Which share of C replaced by Si brings the density of C (diamond) to 2.458 g/cm³, within 0.060 g/cm³, can be answered with PET-OMat-S calculations in UPET, and that is what was done here. Keep in mind that the available settings are limited to 0, 37.5, 62.5, 87.5 and 100 %.

At 0 %, the first result is 3.496 g/cm³. The first run used the setting at the very end of the range, and its result was too high, so the search continued with the settings on the only side left, beginning with 62.5 %. It gave 2.883 g/cm³. The change was in the right direction, though not enough of it, so the next run continues to 100 %. The result is 2.284 g/cm³. From a straight line through the last two runs, the target should be met at around 89 %. The closest setting is 87.5 %, and it gives 2.471 g/cm³. That meets the target within the tolerance, so we can stop here.

The table below lists every run from the steps above, in the order they were carried out.

```
share replaced (%)  density (g/cm³)
0                             3.496
62.5                          2.883
100                           2.284
87.5                          2.471
```